# Which strain along [010] under uniaxial stress gives NbAlO4 (C2/m) the wanted transverse strain

The target is a transverse strain of -0.40 % for NbAlO4 (C2/m), within 0.04 %, and the setting to find is the strain along [010] under uniaxial stress. The runs used PET-OMat-S in UPET 0.3.1. The setup allows runs at -1.6, -0.8, +0.8 and +1.6 % and at no other settings.

I started at -1.6 %, which gives 0.46 %.

The value so far is too high. Since a crystal that is stretched in one direction usually shrinks across it, the next run was +0.8 %, which gave -0.22 %.

A straight line through the last two runs reaches the target at about +1.44 %. The nearest available setting is +1.6 %, which gives -0.41 %.

That is within the tolerance of the target, so the search ends here.

For reference, the full list of runs, oldest first:

```
strain (%),transverse strain (%)
-1.6,0.46
0.8,-0.22
1.6,-0.41
```